The aim is to establish the pressure for which the minimum direct gap of ScAl3N4 (Pm-3m) lies within 0.01 eV of 1.92 eV. To this end, runs at several settings were made with WC in PySCF. The crystal structures had previously been relaxed with PBE, and these calculations were made on the relaxed structures. Calculations can be performed only at the following settings: 0, 4, 8 and 12 GPa.

Starting at 0 GPa, one obtains 2.02 eV.
The next run uses 8 GPa and gives 1.95 eV. It was chosen because the first run, at a setting at one end of the range, had given a value that was too high, which left only settings on one side.
According to a straight line through the last two points, the target lies at about 11.4 GPa. Of the available settings, 12 GPa is nearest. It yields 1.92 eV.
This result agrees with the target of 1.92 eV within the tolerance, and the search ends after three runs.